At which strain along [100] under uniaxial stress does the density of Ti2Ta2NiRu5 (P4mm) reach 11.89 g/cm³, within 0.01 g/cm³? This was determined by PBEsol calculations in Quantum ESPRESSO. Results can be obtained at -3.6, -2.4, -1.2 and 0 %, but not at intermediate or further settings.

At -1.2 %, the initial calculation yields 11.93 g/cm³.

So far the value is too high. It is known that stretching a crystal usually lowers its density. The search therefore continues with 0 %, and the result is 11.89 g/cm³. As this lies within the tolerance around the target value, 11.89 g/cm³, the search stops here after two runs.